# Finding a target maximum zone-centre phonon frequency without LO shift among crystals that contain strontium

Which of 11 crystals that contain strontium has a maximum zone-centre phonon frequency without LO shift of 750.91 cm⁻¹, within 20.00 cm⁻¹? The maximum zone-centre phonon frequency without LO shift is calculated for one candidate at a time with SevenNet-l3i5 in SevenNet 0.13.0. Earlier calculations provide these values of the bulk modulus:

| candidate | bulk modulus (GPa) |
|---|---|
| SrRuSe3 (cubic perovskite) | 60.83 |
| Sr2Cd5Co5 (P-6m2) | 56.92 |
| BaSrZrTiO6 (Pmm2) | 129.83 |
| BaSrCuP2 (Cmc2_1) | 39.64 |
| BaSrAs (I4/mmm) | 22.90 |
| Sr2TiPbO6 (P4mm) | 57.49 |
| SrCa3O4 (R-3m) | 96.45 |
| Sr3Hf2NbO9 (P4/mmm) | 166.02 |
| Sr2Cd5Ag5 (P-6m2) | 50.57 |
| Sr2ZrHfO6 (P4mm) | 144.67 |
| SrTi2PbO6 (Fm-3m) | 166.98 |

Within crystals that contain strontium, the maximum zone-centre phonon frequency without LO shift is mostly higher where the bulk modulus is higher. Earlier results show this trend. It guides which candidate comes next.

BaSrCuP2 is calculated first. It gives 265.28 cm⁻¹. This is too low. A crystal with a higher bulk modulus is next: Sr2ZrHfO6, with 144.67 GPa. It gives 745.10 cm⁻¹. This crystal is the one sought. The search ends.